**Finding the biaxial strain in the (0001) plane at which Al2AsP (P3m1) has a given density**

Find the biaxial strain in the (0001) plane for which the density of Al2AsP (P3m1) equals 2.99 g/cm³, within 0.01 g/cm³. The calculations use PBEsol+D3(BJ) and run in Quantum ESPRESSO. The allowed settings are 0, +1.2, +2.4 and +3.6 %. We cannot run a calculation at any other setting.

At 0 %, the first calculation gives 3.15 g/cm³. We have a value that is too high. It is known that stretching a crystal usually lowers its density. This points to +2.4 % as the next setting. That run gives 3.04 g/cm³. Fit a straight line to the last two points. The target falls at about +3.5 %. So the next run is at +3.6 %. It gives 2.99 g/cm³. This is within the tolerance, so the search ends.